## Looking for the right ionisation energy among films that contain zirconium

The search is for one of 10 films that contain zirconium with an ionisation energy of 8.4 eV, give or take 0.1 eV. Each candidate is calculated in turn with HSE06@PBE in GPAW. The structures themselves were not relaxed in these calculations. That step had been done earlier with r2SCAN.

We can start from earlier results, which give the following values of band gap for the candidates.

```
candidate,crystal structure,film,band gap (eV)
ZrSe2(100),Pca2_1,13.3 Å,1.736
ZrHfS4(100),I-4m2,10.1 Å,1.999
ZrHfO4(010),Pc,5.0 Å,5.231
ZrSiO4(110),I4_1/amd,7.0 Å,6.192
ZrGeO4(001),I4_1/a,7.9 Å,5.774
ZrSO(100),P4/nmm,3.6 Å,3.298
Cs2ZrI6(111),Fm-3m,6.7 Å,3.273
ZrSeS(110),Imma,8.0 Å,1.500
ZrSeO(100),P4/nmm,5.5 Å,1.818
ZrSiGe2O8(100),Cmmm,9.3 Å,2.733
```

Previous results give us a rule of thumb for films that contain zirconium. When their band gap is larger, their ionisation energy is mostly higher too, and this guides the choice. The first candidate is ZrSiGe2O8(100), with an ionisation energy of 8.1 eV. The value lies below the target. A crystal with a larger band gap should help, so ZrSO(100) (3.298 eV) is next, giving 7.0 eV. ZrSO(100) breaks the rule of thumb. Its result lies further from the target, which shows that the band gap alone does not decide the outcome. Since the value falls short, we look for a larger band gap and choose ZrHfO4(010), with 5.231 eV. Its result is 8.4 eV. This is the crystal we were looking for.